For KTaO3 (cubic perovskite), the maximum zone-centre phonon frequency without LO shift depends on the shear strain between [001] and [110]. Runs with PBEsol in the unnamed code are used to find where it equals 551.8 cm⁻¹, within 1.0 cm⁻¹. Runs are possible at 0, +1.8, +3.6 and +5.4 % and at no other setting.

The search starts at 0 %, where the value is 527.7 cm⁻¹. The opening run sat at one end of the range of settings. Its value is too low. This leaves only the settings on one side. The search continues with +3.6 %, which yields 544.0 cm⁻¹. A straight line through the last two runs reaches the target at about +5.3 %. The nearest available setting is +5.4 %, and it gives 551.4 cm⁻¹. The result falls within the tolerance around the target. The search is complete after three runs.